Target: an ionisation energy of 6.170 eV, within 0.070 eV. Candidates: 11 single layers. Each is calculated in turn with HSEsol, using VASP. The crystal structures were relaxed beforehand with PBE.

Known band gaps of the candidates, from earlier calculations:

| candidate | band gap (eV) |
|---|---|
| BSb | 0.62 |
| ZrHfSn4S12 | 1.82 |
| FePTe3 | 1.13 |
| WMo3S8 | 2.17 |
| Bi2Sb2Te3SeS2 | 0.94 |
| Bi2Se2S | 1.41 |
| GeBi2Te4 | 1.31 |
| BiSbBr6 | 3.22 |
| CuInS2 | 2.35 |
| AlBN2 | 4.61 |
| Sc2Se2S | 2.13 |

For single layers, a larger band gap has mostly gone with a higher ionisation energy in earlier results, and the choice follows this.

For Bi2Se2S, the first candidate, the ionisation energy is 6.548 eV. Since the value is too high, the next candidate has a smaller band gap: BSb, with 0.62 eV. Result: 4.826 eV. A linear estimate puts the target at a band gap of about 1.24 eV. GeBi2Te4, at 1.31 eV, is the nearest remaining candidate and gives 5.633 eV. All three runs are done, and none gives the wanted crystal. By the search rule and the results, its band gap should be between 1.31 eV and 1.41 eV, but no untried candidate falls there. The closest result was 6.548 eV, for Bi2Se2S.